**Search over share of Ti replaced by Hf for a set lattice parameter a of Ti2N (rutile)**

The lattice parameter a of Ti2N (rutile) should come to 4.94 Å (tolerance 0.01 Å). The share of Ti replaced by Hf is varied, and each setting is calculated with HSE06 in the unnamed code. Calculations are limited to 0, 6.25, 12.5 and 25 %.

Starting at 12.5 %, the calculation gives 4.97 Å.

Since the value is too high and the trend is unknown, a test run follows at 25 %: 5.02 Å.

Straight-line estimate: 5.0 %. The run at 6.25 %, nearest to it, yields 4.94 Å.

Close enough to 4.94 Å. Stopped after three runs.

Below are the runs, in the order they were done.

```
share replaced (%)  a (Å)
12.5                 4.97
25                   5.02
6.25                 4.94
```